# Screening crystals of space group I4mm that contain ruthenium by density of states near the Fermi level

We have 8 crystals of space group I4mm that contain ruthenium and want the one whose density of states near the Fermi level is 1.075 states/eV per atom, give or take 0.030 states/eV per atom. Using r2SCAN in VASP, we compute the density of states near the Fermi level candidate by candidate. The structures used here had already been relaxed with PBE. For each candidate we already know the mean atomic mass, shown in the table below.

| candidate | mean atomic mass (u) |
|---|---|
| CoPdRuSi6 | 48 |
| CoPtRuSi6 | 58 |
| Al2NiAgRu | 64 |
| CoNiRuSi6 | 43 |
| Al3NiRu | 48 |
| Al2NiPtRu | 82 |
| TiCoRuSi6 | 42 |
| NiCuRu | 74 |

Earlier results give a guide for crystals of space group I4mm that contain ruthenium: when the mean atomic mass is higher, the density of states near the Fermi level is mostly higher as well.

Our first calculation, for TiCoRuSi6, gives 0.434 states/eV per atom.

The value is too low. Going to a higher mean atomic mass, the next candidate is Al2NiAgRu at 64 u, giving 0.447 states/eV per atom.

Below the target, so we choose Al2NiPtRu, whose mean atomic mass of 82 u is higher, and obtain 1.089 states/eV per atom.

That is within the tolerance, so the search is over.